To find the strain along [0001] under uniaxial stress that brings the density of In4Ni5Cu3 (P3m1) to 9.173 g/cm³ (within 0.006 g/cm³), I ran a series of SevenNet-0 calculations with SevenNet. You can't pick an arbitrary value here. Runs are possible only at -2, -1, 0, +1 and +2 %.

Starting at 0 %, the run gives 9.160 g/cm³.

At this point the result is too low. The physics helps here: stretching a crystal usually lowers its density. So −1 % is the sensible next step, and it returns 9.188 g/cm³. So the search finishes without a setting that works. The target 9.173 g/cm³ lies between the values for the adjacent settings −1 % and 0 %, and neither is within tolerance. 0 % is the nearer of the two at 9.160 g/cm³. Drawing a straight line between them gives an estimate of about −0.5 %.